### Searching crystals of three elements for a given formation energy

This section looks for one among 10 crystals of three elements with a formation energy of −2.62 eV/atom, within 0.10 eV/atom. Candidates are calculated one at a time with r2SCAN in the unnamed code. The following table collects known values. It lists the mean nearest-neighbour distance of each candidate, as found in earlier calculations.

```
candidate  structure  mean nearest-neighbour distance (Å)
CaZn5O6         P3m1                               1.9843
Pt4Si3Ge5      P-43m                               2.5471
ZrHf3O8           P1                               2.0621
TaW2Mo       Heusler                               2.7635
SnPbO3          P4mm                               2.1389
HfGe3O8       I4/mmm                               2.0856
TiSiO4          Cmmm                               1.8211
TiZnO3           R-3                               1.9005
AlCu2Sn3        Fmm2                               2.7565
MnZn6O8        Fm-3m                               2.0218
```

Earlier results for crystals of three elements show that those with a larger mean nearest-neighbour distance mostly have a higher formation energy. This guides the choice. The first candidate is TaW2Mo. Its formation energy comes out as −0.07 eV/atom. This lies above the target. A crystal with a smaller mean nearest-neighbour distance is tried next: HfGe3O8, at 2.0856 Å. The result is −1.63 eV/atom. This is too high. So the next candidate should have a smaller mean nearest-neighbour distance. It is TiSiO4, with a mean nearest-neighbour distance of 1.8211 Å. It gives −3.04 eV/atom. A linear estimate from the last two results places the target near a mean nearest-neighbour distance of 1.8999 Å. The closest remaining candidate is TiZnO3 (1.9005 Å). It gives −2.66 eV/atom. This crystal is the one sought. The search took four runs.